The question here concerns GaIn2Se2S2 (P3m1): what pressure brings its lattice parameter a to 3.7501 Å, give or take 0.0100 Å? Calculations with LDA, carried out in CP2K, provide the answer. For this question we are restricted to runs at 0, 2, 4 and 8 GPa.

Starting at 4 GPa, we obtain 3.8393 Å. The result up to this point is too high. It is known that pressure usually shortens the lattice parameters, so the setting has to be shifted accordingly, and with 8 GPa the calculation gives 3.7483 Å. With this result inside the tolerance, the search stops, having taken two runs in total. By interpolating between the results, we estimate that 3.7501 Å exactly would correspond to about 7.92 GPa.